The question was which of 9 crystals that contain zinc had a band gap of 2.08 eV, within 0.08 eV. The band gap was calculated for one candidate at a time with M08-SO in VASP 6.6.1. The geometries used here came from an earlier relaxation with r2SCAN. The following table gives the known mean atomic mass of each candidate.

```
candidate      structure  mean atomic mass (u)
Mg2Zn3TeS4           R3m                    50
Zn3Hg2TeS4           R3m                    85
Zn3Be2TeS4           R3m                    47
ZnGaSbS              R3m                    72
ZnSe            wurtzite                    72
Zn3Ga3SbAs2S3         Cm                    64
Zn3Cd2TeS4           R3m                    68
ZnHgSe2               Cm                   106
ZnGaAsS              R3m                    61
```

For crystals that contain zinc, earlier results indicated that the band gap was mostly smaller where the mean atomic mass was higher. This rule guided the search.

Mg2Zn3TeS4 was calculated first. Its band gap was 2.88 eV.

The value lay above the target, so Zn3Ga3SbAs2S3, with a higher mean atomic mass (64 u), followed. It gave 2.96 eV.

The result for Zn3Ga3SbAs2S3 moved away from the target, against the rule of thumb, so the mean atomic mass was not all that counted. A candidate with a higher mean atomic mass was needed because the result was too high. Zn3Hg2TeS4, with 85 u, gave 1.41 eV.

The result was too low, so a crystal with a lower mean atomic mass was taken next: ZnGaSbS, whose mean atomic mass is 72 u. It gave 2.03 eV.

This crystal matched the target of 2.08 eV, and the search was ended after four runs.